Goal: find which of 11 crystals that contain silicon has a band gap of 5.78 eV, within 0.30 eV. Candidates are calculated one at a time with G0W0@PBE in VASP. All calculations use structures relaxed with PBE.

The candidates and their known mean atomic masses are listed below.

| candidate | structure | mean atomic mass (u) |
|---|---|---|
| K2SiF6 | Fm-3m | 24.47 |
| SiO2 | P6_3/mmc | 20.03 |
| OsSi | P2_13 | 109.16 |
| TiSiO4 | P-42_1m | 23.32 |
| SiGe | Pmna | 50.36 |
| SiGeSn2O8 | Pm | 38.84 |
| Si2CO6 | C2 | 18.24 |
| Zr2TiSiO8 | I-4m2 | 32.20 |
| SiC | P-6m2 | 20.05 |
| SiO2 | P6_422 | 20.03 |
| Si3PbC4 | P3m1 | 42.44 |

Earlier results for crystals that contain silicon show that those with a higher mean atomic mass mostly have a smaller band gap. This guides the choice.

We start with Si2CO6. Its band gap comes out as 8.90 eV.

The result is above the target, so the next candidate has a higher mean atomic mass. SiGeSn2O8, at 38.84 u, gives 2.82 eV.

A linear estimate from the last two results places the target near a mean atomic mass of 28.81 u. The closest remaining candidate is Zr2TiSiO8, at 32.20 u, which gives 5.62 eV.

This crystal is therefore the one looked for. Search complete after three runs.